The question considered is which of 13 crystals of two elements reaches a minimum direct gap of 1.649 eV, with a tolerance of 0.200 eV. The minimum direct gap is computed candidate by candidate, with optB86b-vdW in VASP 6.6.1. Before the present calculations, each structure was relaxed with r2SCAN.

The candidates and their known mean atomic mass are as follows.

| candidate | structure | mean atomic mass (u) |
|---|---|---|
| Al4C3 | R-3m | 20.57 |
| Si3Ge5 | R3m | 55.93 |
| Al2O3 | Cmcm | 20.39 |
| Al2O3 | Cmc2_1 | 20.39 |
| Al2O3 | R-3c | 20.39 |
| In4Br7 | R-3m | 92.60 |
| TiO2 | rutile | 26.62 |
| SnTe | P6_3/mmc | 123.16 |
| Ta2O5 | C2/c | 63.13 |
| Si7Ge | R3m | 33.65 |
| SiO2 | P3_221 | 20.03 |
| CsO | Immm | 74.45 |
| FeS2 | Pnnm | 39.99 |

The choice of candidate is guided by earlier results for crystals of two elements: where the mean atomic mass is higher, the minimum direct gap is mostly smaller.

For FeS2, the first crystal calculated, the minimum direct gap is 1.187 eV. This result is too low. A crystal with a lower mean atomic mass is therefore next. This is Si7Ge, with a mean atomic mass of 33.65 u. It gives 1.324 eV. Since the result is below target, TiO2 is chosen for its lower mean atomic mass of 26.62 u. It gives 1.831 eV. After three runs, TiO2 is found to meet the target, with 1.831 eV.